The task is to identify which of 9 crystals that contain tantalum has a formation energy of −0.380 eV/atom, within 0.070 eV/atom. The formation energy is calculated with PBEsol in VASP 6.6.1, one candidate at a time.

Known values of the mean atomic mass are listed for each candidate in the table below.

```
candidate           mean atomic mass (u)
ZrTaVSi6 (P2)                      54.63
KLiTaNbO6 (C2)                     41.59
Ta6SiGe (Pm-3)                    148.30
Ta2B (CdI2 type)                  124.24
TaNbPb2O6 (P4/mmm)                 78.42
Ta3NbCr2N6 (P3)                    68.65
TaNbSi (Ima2)                     100.65
HfTa2Nb2N5 (I4mm)                  79.62
TaMoSi2Ge2 (Cm)                    79.72
```

For crystals that contain tantalum, earlier results indicate that the formation energy is mostly higher where the mean atomic mass is higher. This trend is used to choose the next candidate. The first candidate is TaNbPb2O6, with a calculated formation energy of −2.129 eV/atom. As the result falls short of the target, the next candidate should have a higher mean atomic mass. Ta6SiGe, at 148.30 u, is chosen and yields −0.248 eV/atom. The value is above the target. A lower mean atomic mass is therefore sought, and Ta2B (124.24 u) is calculated next, giving −0.371 eV/atom. The search among the crystals is therefore complete, with this crystal meeting the target of −0.380 eV/atom.